For NbMoS4 (P-6m2), the question was at which strain along [11-20] under uniaxial stress its transverse strain would equal 0.13 %, to within 0.03 %. Runs with PBE+D3(BJ) in VASP were made to answer it. Runs were possible at -1.5, -0.75, +0.75 and +1.5 % and at no intermediate or further settings.

A first run was made at -1.5 % and gave 0.27 %. Because a crystal that is stretched in one direction usually shrinks across it, and the value obtained so far was too high, the appropriate next setting was -0.75 %. It gave 0.14 %. This was within the tolerance, and the search ended there.